Tuning the density of Zr2Ru3MoSi3 (Amm2) through the strain along [100] under uniaxial stress

To find the strain along [100] under uniaxial stress at which Zr2Ru3MoSi3 (Amm2) attains a density of 8.252 g/cm³, within 0.004 g/cm³, we performed a series of PBEsol calculations with VASP. Since runs are possible only at -2, -1, 0, +1 and +2 %, the answer is restricted to these values.

We began at 0 %, where the calculation yields 8.214 g/cm³. It is known that stretching a crystal usually lowers its density. As the current result was too low, this pointed to -1 % as the next setting, and the run there gave 8.235 g/cm³. A straight line through the last two results reaches the target at about -1.8 %. The nearest available setting is -2 %, which gives 8.254 g/cm³. This value lies within the tolerance, so the search was complete after three runs.